At what biaxial strain in the (010) plane does Cs3Rb2KBr3Cl3 (Cmm2) reach a density of 3.516 g/cm³, within 0.007 g/cm³? To find out, I run calculations with PET-OMat-S in UPET 0.3.1. For reference, the settings that can be run are 0, +1.2, +2.4 and +3.6 %. Values in between cannot be computed directly.

Starting at 0 %, the calculation gives 3.616 g/cm³. The value so far is too high. Since stretching a crystal usually lowers its density, the next run moves to +1.2 %, which gives 3.567 g/cm³.

A straight line through the last two runs reaches the target at about +2.4 %. The nearest available setting is +2.4 %, which gives 3.519 g/cm³. With this result inside the tolerance, the search is complete after three runs.

The table below lists all runs described above, in the order in which they were made.

| strain (%) | density (g/cm³) |
|---|---|
| 0 | 3.616 |
| 1.2 | 3.567 |
| 2.4 | 3.519 |